It is asked which of 12 films with (100) faces that contain tin has an ionisation energy of 4.1 eV, within 0.1 eV. The ionisation energy is calculated with PBEsol in GPAW 26.7.0 for one candidate at a time. The table below lists the band gap of the candidates, as obtained in earlier calculations.

```
candidate,crystal structure,film,band gap (eV)
SnPb2S3(100),Immm,8.3 Å,0.99
SiSn(100),Pmma,"4.2 Å, H-capped",0.29
SnPb2TeSe2(100),Immm,4.3 Å,0.55
Ge2Sn(100),C2/m,"6.3 Å, H-capped",0.80
SnSiO4(100),Pmn2_1,5.9 Å,1.41
Si2Ge2SnC(100),Imm2,3.6 Å,0.76
SnPb3Te2Se2(100),C2/m,21.6 Å,0.18
Sn3PbO8(100),Cmmm,6.8 Å,1.04
Sr2HfSnO6(100),I4/m,5.7 Å,2.96
SiGe4Sn(100),Imm2,"8.2 Å, H-capped",0.72
HfSnO4(100),Cmmm,10.2 Å,1.17
SnO2(100),rutile,9.5 Å,1.65
```

Among films with (100) faces that contain tin, earlier results indicate that the ionisation energy is mostly higher where the band gap is larger. The candidates are selected with this in mind.

For the first candidate, SnO2(100), the calculation gives 8.1 eV. This result is too high, so a crystal with a smaller band gap is taken next: SnPb3Te2Se2(100), with a band gap of 0.18 eV. It gives 3.9 eV. A linear estimate from the last two results puts the target at a band gap of about 0.25 eV. The closest remaining candidate is SiSn(100) (0.29 eV), for which 4.1 eV is obtained. With this, the crystal that was sought has been found.